## Identifying a crystal with a given density among crystals of space group Pmmn

Which of 12 crystals of space group Pmmn has a density of 4.52 g/cm³, within 0.30 g/cm³? The density is calculated for one candidate at a time with PBE in Quantum ESPRESSO 7.5. Each candidate's mean atomic mass is available beforehand and is shown below.

```json
[
  {"candidate": "ZrTaSi2", "mean atomic mass (u)": 82},
  {"candidate": "NiPd", "mean atomic mass (u)": 83},
  {"candidate": "ZrTiC2", "mean atomic mass (u)": 41},
  {"candidate": "FePd3", "mean atomic mass (u)": 94},
  {"candidate": "ZrTiGe2", "mean atomic mass (u)": 71},
  {"candidate": "ZrTiSi2", "mean atomic mass (u)": 49},
  {"candidate": "RbNa2BO3", "mean atomic mass (u)": 27},
  {"candidate": "ScAlN2", "mean atomic mass (u)": 25},
  {"candidate": "ZrTa2C3", "mean atomic mass (u)": 82},
  {"candidate": "Au3Bi", "mean atomic mass (u)": 200},
  {"candidate": "Ni3Si2Ge", "mean atomic mass (u)": 51},
  {"candidate": "CaCu2O3", "mean atomic mass (u)": 36}
]
```

In crystals of space group Pmmn, as earlier results show, those with a higher mean atomic mass mostly also have a higher density. The search is directed accordingly.

Starting with ZrTaSi2, we obtain a density of 7.94 g/cm³.

Because this is too high, the search moves to CaCu2O3, a crystal with a lower mean atomic mass of 36 u. Its result is 4.67 g/cm³.

This crystal is therefore the one that was sought, and the search ends after two runs.